## Finding the strain along [110] under uniaxial stress for a target mean nearest-neighbour distance in Ba2ZrTiO6 (P4/mmm)

The task is to find the strain along [110] under uniaxial stress that gives Ba2ZrTiO6 (P4/mmm) a mean nearest-neighbour distance of 2.1964 Å. The result may differ from the target by 0.0005 Å. Each run uses MACE-MPA-0+D3(BJ) in MACE. The available settings are limited to -1.2, 0, +1.2 and +2.4 %.

The first setting tried is 0 %. The calculation gives 2.1892 Å. The current value is too low. From physics, stretching a crystal usually moves its atoms apart. The search therefore moves to +2.4 %. This run gives 2.1967 Å. The result lies within the tolerance. The search took two runs in total.